At what pressure does B2SbAs (P-4m2) reach a volume per atom of 14.832 Å³, within 0.060 Å³? I worked it out with PBEsol calculations in VASP 6.6.1. I can only run the calculations at 0, 4, 8 and 12 GPa, so the answer has to come from one of those settings.

I started at 0 GPa and got 15.722 Å³. The result so far is too high, and pressure lowers the volume per atom. That points to 4 GPa, and the run there gave 15.239 Å³. Fitting a straight line to the last two points puts the target near 7.4 GPa, so I ran the closest available setting, 8 GPa, and got 14.823 Å³. That meets the target within the tolerance, after three runs.

To sum up, here is each run in the sequence I carried them out:

```
pressure (GPa)  volume per atom (Å³)
0                             15.722
4                             15.239
8                             14.823
```